The question addressed here is what biaxial strain in the (0001) plane gives Zn5CdO6 (P3m1) a mean nearest-neighbour distance of 2.0107 Å, within 0.0004 Å. It is answered by a sequence of PET-OMat-S calculations in UPET 0.3.1. Calculations are available only at the following settings: -1.5, -1, -0.5 and 0 %.

The initial setting is 0 %, and the corresponding result is 2.0134 Å. So far the result is too high. It is known that stretching a crystal usually moves its atoms apart. The search therefore moves to -0.5 %, which yields 2.0108 Å. With this result inside the tolerance, the search is complete after two runs.